It is asked at which thickness of a film with (110) faces the mean nearest-neighbour distance of ZrN (rock salt) reaches 2.183 Å, within 0.003 Å. The question is answered by calculations with PBE in VASP. The settings open to calculation are restricted to 6.5, 9.8, 13 and 16.3 Å.

The search is begun at 9.8 Å, where 2.219 Å is obtained.

The value obtained is too high. To establish which way to go, a further run is carried out at 6.5 Å, which yields 2.184 Å.

With this result the target of 2.183 Å is reached within the tolerance, and the search is ended.